The task is to find, among 9 crystals of space group I-42d, a crystal with a lattice parameter a of 6.4336 Å, to within 0.0600 Å, calculating one candidate at a time with MS-B86bl in VASP.

Each candidate's mean atomic mass is already available, as listed here:

```json
[
  {"candidate": "LiAlTe2", "mean atomic mass (u)": 72.28},
  {"candidate": "SiPbAs2", "mean atomic mass (u)": 96.28},
  {"candidate": "ZnSiP2", "mean atomic mass (u)": 38.85},
  {"candidate": "MgSiAs2", "mean atomic mass (u)": 50.56},
  {"candidate": "GaCuSe2", "mean atomic mass (u)": 72.80},
  {"candidate": "GePbP2", "mean atomic mass (u)": 85.44},
  {"candidate": "LiAlO2", "mean atomic mass (u)": 16.48},
  {"candidate": "CaSiAs2", "mean atomic mass (u)": 54.50},
  {"candidate": "LiAlS2", "mean atomic mass (u)": 24.51}
]
```

For crystals of space group I-42d, earlier results show that the mean atomic mass and the lattice parameter a mostly rise together, with a higher mean atomic mass going along with a larger lattice parameter a, and that guides the search.

The first calculation is for MgSiAs2, and the result is 5.9613 Å. We're below the target, so we pick LiAlTe2, whose mean atomic mass of 72.28 u is higher. That gives 6.4624 Å. That settles it: this crystal is the one we were looking for.